Exercise: at which biaxial strain in the (0001) plane does the mean nearest-neighbour distance of Zn2Co3O8 (P6_3mc) reach 1.883 Å, within 0.001 Å? Calculations with SevenNet-0+D3(BJ) in SevenNet answer this. The available settings are limited to -1, -0.5, 0, +0.5 and +1 %.

The first run, at 0 %, gives 1.879 Å. With the value too low and given that stretching a crystal usually moves its atoms apart, the search moves to +1 %. Result: 1.887 Å. Drawing a straight line through the last two points puts the target near +0.50 %. We run the nearest setting, +0.5 %, and get 1.883 Å. This is within the tolerance, and the search stops here, after three runs.